Calculations with r2SCAN, performed in the unnamed code, are used to determine the pressure at which BaS (zinc blende) attains a volume per atom of 42.7 Å³, to within 0.2 Å³. The set of settings at which calculations were possible is limited to -2, -1, 0, 0.3, 0.7, 1.5, 3, 5, 7.5 and 10 GPa.

The search begins at 0 GPa, where the value obtained is 43.6 Å³.
The search has so far produced a value that is too high. As pressure lowers the volume per atom, the next run is made at 5 GPa, which returns 38.2 Å³.
A linear estimate from the last two runs places the target near 0.83 GPa. The closest setting that can be used is 0.7 GPa, and there the value is 42.6 Å³.
This value meets the target of 42.7 Å³ within the tolerance, so no further runs are required.